The aim is to find, among 10 crystals that contain selenium, one with a density of states near the Fermi level of 0.899 states/eV per atom, within a tolerance of 0.020 states/eV per atom. The calculations use vdW-DF-cx in Quantum ESPRESSO and are done one candidate at a time. The structures used here are not relaxed with the same method. They were relaxed earlier with PBE+D3(BJ). The following table lists the known mean atomic mass of each candidate.

```
candidate  structure  mean atomic mass (u)
ReSeS            R3m                    99
Ti3AgSe6       P-3m1                    73
NbSeS          P-3m1                    68
PtTeSe          P3m1                   134
ZrNbSe4        P-3m1                    83
ZrTaSe4        P-3m1                    98
ZrPtSe4        P-3m1                   100
NbSeS            R3m                    68
TaMoSe2S2       P3m1                    83
BiSe2       P6_3/mmc                   122
```

For crystals that contain selenium, earlier results suggest that a higher mean atomic mass usually comes with a lower density of states near the Fermi level, and the search follows this.

Starting with ZrTaSe4, we obtain 0.434 states/eV per atom.

Too low. Moving to a lower mean atomic mass, the search takes NbSeS (P-3m1), at 68 u, which returns 0.887 states/eV per atom.

This crystal meets the target of 0.899 states/eV per atom, and the search stops after two runs.